We want the strain normal to the plane of NiSb (NiAs type) to come to -0.60 %, within 0.10 %, by changing the biaxial strain in the (0001) plane. Calculations with PBE in VASP 6.6.1 show when it does. Keep in mind that runs can be done at -1.5, -0.75, +0.75 and +1.5 % and nowhere in between.

A first run at -1.5 % gives 1.29 %. The current value is too high. Since a crystal that is stretched in a plane usually gets thinner across it, we choose -0.75 %, and the result is 0.64 %. A straight line through the last two runs reaches the target at about +0.68 %. The nearest available setting is +0.75 %, which gives -0.64 %. That is close enough to -0.60 %, so we stop.